We want to find the strain along [11-20] under uniaxial stress at which AlInCdO4 (R3m) has a uniaxial stress of -2.3 GPa, give or take 0.2 GPa. The runs use SevenNet-0+D3(BJ) in SevenNet. Calculations are possible at -2, -1, +1 and +2 %, and at no other settings.

Our first setting is +1 %, which gives 1.1 GPa. Running -2 % next gives -2.4 GPa. This setting was chosen because the value was too high and more stretching needs more tensile stress. That is close enough to -2.3 GPa, and the search ends after two runs.